Problem: find the strain along [100] under uniaxial stress for which the minimum direct gap of GeSnO4 (Cmmm) is 0.545 eV, within 0.004 eV. Method: calculations with PBE, carried out in VASP 6.6.1. Keep in mind that the crystal can be computed at 0, +0.5, +1 and +1.5 % only.

A first run is made at 0 %, and it gives 0.628 eV. Next comes +1 %, which gives 0.571 eV. It is chosen because the first run, made at the extreme setting, gave a value that was too high, so only settings on the opposite side are left to try.

The linear estimate from the last two runs is about +1.46 %. The closest setting we can use is +1.5 %, and there the result is 0.544 eV. Since this value lies within the tolerance, no further run is needed.